The density of CsBr (rock salt) as a function of biaxial strain in the (001) plane

At which biaxial strain in the (001) plane does the density of CsBr (rock salt) reach 3.59 g/cm³, within 0.01 g/cm³? Calculations with PBE in GPAW are used to answer this. Calculations are available at -4.5, -3, -1.5 and 0 % and at no other settings.

At 0 %, the starting point, the result is 3.50 g/cm³. So far the result is too low. It is known that stretching a crystal usually lowers its density, and this points the search toward −1.5 %. The value there is 3.59 g/cm³. Since this falls within the tolerance, the search is complete.